Locating a target minimum direct gap for GeSn3Se7S (single layer) by scanning the biaxial strain in its plane

Using PySCF at the PBE+D3(BJ) level, we search for the biaxial strain in its plane that brings the minimum direct gap of GeSn3Se7S (single layer) to 0.552 eV within 0.006 eV. All structures had previously been relaxed at the PBEsol level. Runs are available at -1, 0, +1 and +2 % and at no intermediate values.

The first run, at 0 %, gives 0.604 eV. The value exceeds the target. Since a single run gives no direction, we try +1 % next, obtaining 0.647 eV. Following a straight line through the latest pair of runs points to roughly -1.2 %. The calculation at -1 % returns 0.555 eV. Agreement with the target of 0.552 eV is within the tolerance, which concludes the search after three runs.